We search 9 films that contain aluminium for an electron affinity of 1.36 eV, within 0.09 eV, with one TPSS calculation in VASP 6.6.1 per candidate. The structures had been relaxed with r2SCAN before these calculations. From earlier calculations, the candidates have the following band gaps.

```
candidate          crystal structure    film  band gap (eV)
AlGa2SbAs2(11-20)               P3m1  10.3 Å           0.67
Li5AlO4(010)                    Pmmn   9.6 Å           3.38
ScAlN2(11-20)                   P3m1  10.0 Å           2.30
Al4GaSb5(11-20)                  R3m   8.7 Å           0.80
AlBN2(11-20)                    P3m1   4.3 Å           2.10
Al2InSb3(010)                   Imm2  20.0 Å           0.64
AlGa2Sb3(100)                   Imm2   4.3 Å           1.21
AlP(110)                 zinc blende  17.4 Å           1.27
GaAlN2(100)                   Pca2_1  13.6 Å           2.27
```

Earlier results for films that contain aluminium show that those with a larger band gap mostly have a smaller electron affinity, which guides the choice.

We start with AlGa2SbAs2(11-20), whose electron affinity comes out as 4.19 eV. Being too high, the result calls for a larger band gap. Li5AlO4(010), with 3.38 eV, gives 1.40 eV. This is the crystal sought, and the search ends.